# Searching crystals of space group R-3m for a chosen maximum zone-centre phonon frequency without LO shift

Among 11 crystals of space group R-3m, which one has a maximum zone-centre phonon frequency without LO shift of 418 cm⁻¹ (within 20 cm⁻¹)? We compute candidates singly with PET-OMat-S+D3(BJ) in UPET. For each candidate, the mean atomic mass is already known:

```
candidate   mean atomic mass (u)
Ba2PI                     108.13
CsPt2Te3                  150.98
Sb2S3                      67.94
MgPbN2                     64.88
MgAl2Se4                   56.31
NaInSe2                    73.94
BaNb2P2O11                 35.07
InAuCl4                    75.60
Sb2TeSe2                  105.81
PbBi6Se10                 132.40
Sc2AlInN4                  35.97
```

Earlier results on crystals of space group R-3m guide the search. In that group, crystals whose mean atomic mass is higher mostly have a lower maximum zone-centre phonon frequency without LO shift.

We start with PbBi6Se10, which gives 179 cm⁻¹. That is too low, so we take a crystal with a lower mean atomic mass: Sb2TeSe2, with 105.81 u. It gives 181 cm⁻¹. We need a lower mean atomic mass and take InAuCl4, with 75.60 u. It returns 414 cm⁻¹. That matches the target 418 cm⁻¹ within the tolerance, and the search stops at this crystal after three runs.